Finding the biaxial strain in the (100) plane that gives HfNb3N4 (Imm2) the wanted mean nearest-neighbour distance

The question addressed here is at which biaxial strain in the (100) plane the mean nearest-neighbour distance of HfNb3N4 (Imm2) reaches 2.2000 Å, within 0.0010 Å, and calculations with VASP 6.6.1 at the PBEsol level are used to answer it. Only the settings 0, +1, +2 and +3 % are accessible to the calculations, which restricts the comparison to these points.

The opening run is made at 0 % and returns 2.1909 Å. The result so far was too low, and since stretching a crystal usually moves its atoms apart, the next run used +2 %, which gave 2.2091 Å. A linear estimate based on the two latest runs gives roughly +1.0 %, and the calculation at the closest available setting, +1 %, returns 2.2003 Å. This lies within the tolerance, and the search ended there.